The question is at which share of Si replaced by Ge the Poisson's ratio of Si (diamond) reaches 0.201, within 0.001. We answer it with PBE calculations in VASP. Only 0, 12.5, 50 and 75 % are possible settings for a run here.

The first run, at 12.5 %, gives 0.211. Too high, and with a single point the direction is unclear. A second run at 75 % gives 0.195. A linear estimate through the last two runs points to about 52 %. We run the nearest setting, 50 %, and obtain 0.201. That is inside the tolerance. No further runs are needed.

All the runs so far appear below, from first to last.

| share replaced (%) | Poisson's ratio |
|---|---|
| 12.5 | 0.211 |
| 75 | 0.195 |
| 50 | 0.201 |